Using LDA in the unnamed code, we look for the biaxial strain in the plane normal to [001] that brings the volume per atom of CdS (zinc blende) to 23.72 Å³, within 0.02 Å³. The answer has to come from a fixed set of settings, because runs are possible only at -1, 0, +1, +1.5 and +2.5 %.

Our first setting is 0 %. It gives 23.85 Å³. The last value is too high, and stretching a crystal usually gives it more volume. So we step to -1 %, where the calculation returns 23.72 Å³. This result meets the target within the tolerance, and the search ends.